Which of 12 films that contain sulfur has an electron affinity of 4.65 eV, within a tolerance of 0.06 eV? To answer this, the electron affinity is computed for each candidate in turn with LDA in GPAW. The band gaps of the candidates are known from previous calculations and are given below.

| candidate | crystal structure | film | band gap (eV) |
|---|---|---|---|
| AgGaS2(110) | I-42d | 7.9 Å | 1.7 |
| PbS(001) | rock salt | 8.8 Å | 0.8 |
| NaAg2SbS4(100) | I-42m | 12.1 Å | 0.9 |
| In2S3(11-20) | R-3 | 9.7 Å | 1.1 |
| BaSnS2(010) | P2_1/c | 11.9 Å | 1.7 |
| LiAgS(100) | Cmcm | 9.0 Å | 2.0 |
| MgZn2S3(010) | Cc | 17.2 Å | 2.5 |
| Cd3Se2S(10-10) | – | 11 Å, S at the surface | 1.1 |
| MgSnSeS(11-20) | R3m | 5.9 Å | 1.6 |
| CdHgSeS(11-20) | R3m | 8.4 Å | 1.0 |
| GeSnS2(010) | Cm | 5.8 Å | 0.2 |
| ZrPbS3(010) | Pnma | 7.4 Å | 1.5 |

For films that contain sulfur, the electron affinity has been found in most cases to decrease as the band gap increases, which informs the selection of the next candidate.

The first calculation concerns CdHgSeS(11-20) and yields an electron affinity of 4.78 eV.

This result is too high, so a crystal with a larger band gap is taken next: In2S3(11-20), whose band gap is 1.1 eV. It gives 5.57 eV.

The calculation for In2S3(11-20) departs from the target rather than approaching it. This indicates that other factors besides the band gap play a part. The search goes on. As the result is too high, AgGaS2(110) is chosen next, its band gap of 1.7 eV being larger. It produces 4.47 eV.

A linear estimate based on the last two calculations gives a band gap of approximately 1.6 eV. The search continues with MgSnSeS(11-20), whose band gap of 1.6 eV is the nearest available, and obtains 3.52 eV.

The result for MgSnSeS(11-20) moved away from the target, contrary to the rule of thumb, which shows that the band gap does not determine the outcome alone. The search continues nonetheless. As the result is too low, ZrPbS3(010) is chosen next, its band gap of 1.5 eV being smaller. It produces 4.61 eV.

The result matches the target of 4.65 eV, so this crystal is the one sought, found after five runs.